At which biaxial strain in the (001) plane does the volume per atom of Li5CuSO2 (P4/mmm) reach 13.268 Å³, within 0.030 Å³? Calculations with RPBE in SIESTA 5.4.2 can answer this. Runs were possible at a fixed set of settings only. These were -1.2, 0, +1.2 and +2.4 %.

We start at 0 %. The result is 13.473 Å³. It is known that stretching a crystal usually gives it more volume. With the value too high, the search turns to -1.2 %. The result there is 13.261 Å³. The target is reached, and the search ends after two runs. Between the runs, interpolation places the exact target of 13.268 Å³ at around -1.16 %.